Finding the thickness of a hydrogen-capped film with (110) faces that gives SnC (zinc blende) the wanted band gap

I searched for the thickness of a hydrogen-capped film with (110) faces that gave SnC (zinc blende) a band gap of 1.867 eV within 0.070 eV, calculating each setting with PBE in GPAW 26.7.0. I used structures that had been relaxed beforehand with PBEsol. Only the settings 3.6, 5.3, 7.1 and 8.9 Å were available for runs, so I could not check anything in between.

The starting point was 7.1 Å, and the run there gave 2.249 eV.

Too high, and one point was not enough to know the direction. A second run at 8.9 Å gave 1.846 eV. The result was within the tolerance, which ended the search after two runs.